Which thickness of a film with (110) faces brings the electron affinity of SnSe2 (I-42d) to 4.62 eV within 0.01 eV? HSE06@PBE runs in GPAW decide it. Before these runs, each structure was relaxed with PBE. The settings are limited to 8.9, 13.4, 17.8 and 22.3 Å.

First run at 13.4 Å: 4.73 eV. The result is too high. To find the direction, a run at 8.9 Å follows: 4.63 eV. The target of 4.62 eV is met within tolerance, so the search stops here.